### Which biaxial strain in the (0001) plane gives HfSnSe2S2 (P3m1) the minimum direct gap I want

Goal: a minimum direct gap of 2.64 eV for HfSnSe2S2 (P3m1), within 0.01 eV, by adjusting the biaxial strain in the (0001) plane. Calculations: PBE0, PySCF 2.15.1. All structures come from an earlier relaxation with PBE+D3(BJ). Runs are possible at -3.6, -2.4, -1.2 and 0 % and at no other settings.

First run: 0 %, result 2.71 eV. Since the starting setting was already an extreme one and the result was too high, I could only move in one direction. The next run, with -2.4 %, gives 2.55 eV. Drawing a straight line through the last two results puts the target near -1.0 %. So next is -1.2 %, giving 2.64 eV. This lies within the tolerance, which ends the search after three runs.